Goal: a shear modulus of 21.01 GPa, within 2.00 GPa, among 11 crystals of space group P4/mmm that contain germanium. Method: SevenNet-l3i5 in SevenNet, applied to one candidate after another.

Earlier calculations give the formation energy of each candidate. The table lists these values.

| candidate | formation energy (eV/atom) |
|---|---|
| Ni5GeAs | -0.27 |
| Mg4GeSn | -0.22 |
| GeSnSe2 | -0.30 |
| GeSnTe2 | -0.17 |
| TiGe2SnO6 | -1.44 |
| MoSiGe | -0.28 |
| NiRuGe2 | -0.15 |
| VAl2Ge | -0.08 |
| Sr2SiGeO6 | -2.44 |
| GeSnS2 | -0.28 |
| Ca6GeSnO2 | -1.60 |

The trend holds within crystals of space group P4/mmm that contain germanium. Earlier results link a higher formation energy to a lower shear modulus in most cases. So the formation energy guides the choice.

We calculate Ca6GeSnO2 first. Its shear modulus is 33.76 GPa.

The last result is too high. So the next candidate has a higher formation energy: TiGe2SnO6, at -1.44 eV/atom. It gives 69.89 GPa.

The rule of thumb does not hold for TiGe2SnO6. Its result moved away from the target. Clearly, the formation energy is not the only factor. We are above the target. We pick a crystal with a higher formation energy. That is GeSnTe2, with -0.17 eV/atom, and it gives 27.75 GPa.

Above the target, so we move to a higher formation energy. VAl2Ge (-0.08 eV/atom) yields 22.05 GPa.

This is the crystal we were looking for. Its result matches the target, 21.01 GPa.